AlGa2InAs4 (P-4m2): mean nearest-neighbour distance against strain along [100] under uniaxial stress

The question is what strain along [100] under uniaxial stress brings the mean nearest-neighbour distance of AlGa2InAs4 (P-4m2) to 2.5073 Å, give or take 0.0010 Å. It is settled by PW91 calculations in VASP 6.6.1. Calculations are limited to -3.6, -2.4, -1.2 and 0 %.

The first run, at -2.4 %, gives 2.4998 Å. 0 % is tried next because the value so far is too low and stretching a crystal usually moves its atoms apart. The result is 2.5141 Å. A straight line through the two latest points meets the target at roughly -1.1 %. Next is -1.2 %, the nearest available, giving 2.5077 Å. That meets the target of 2.5073 Å within the tolerance, so no further runs are needed.

All runs described above, in the order they were made:

| strain (%) | mean nearest-neighbour distance (Å) |
|---|---|
| -2.4 | 2.4998 |
| 0 | 2.5141 |
| -1.2 | 2.5077 |